This entry records a search for the biaxial strain in the (001) plane at which TiO (C2/m) attains a mean nearest-neighbour distance of 2.0061 Å to within 0.0007 Å, using LDA in SIESTA 5.4.2. For this question the available runs cover -1, 0, +1 and +2 % only.

The opening run is made at -1 % and comes out at 1.9968 Å.

Given that stretching a crystal usually moves its atoms apart, a result that is too low calls for a move toward +1 %. The run there gives 2.0074 Å.

The results at -1 % and +1 % enclose the target. The run at 0 %, which lies between them, comes out at 2.0040 Å.

No available setting reaches the target of 2.0061 Å within the tolerance. It falls between the results of the neighbours 0 % and +1 %, of which +1 %, with 2.0074 Å, is the closer. Joining the two results with a straight line puts the target at approximately +0.6 %.

All runs from the steps above are collected in the table below, kept in the order in which they were done.

| strain (%) | mean nearest-neighbour distance (Å) |
|---|---|
| -1 | 1.9968 |
| 1 | 2.0074 |
| 0 | 2.0040 |